Finding the share of Ge replaced by Si at which Ge2SnN4 (Pm) reaches a given electronic permittivity

I looked for the share of Ge replaced by Si at which the electronic permittivity of Ge2SnN4 (Pm) comes to 4.895, within 0.030, using r2SCAN in the unnamed plane-wave code. Settings other than 0, 25, 50, 75 and 100 % cannot be run.

The first setting is 100 %. The result is 4.753.
With the first run at the limit of the range giving a value that was too low, every remaining setting lies on one side of it. Next in line was 50 %, which gave 4.915.
That is within the tolerance of the target, so the search ends here.
Interpolated between the runs, the value 4.895 falls at about 56.2 %.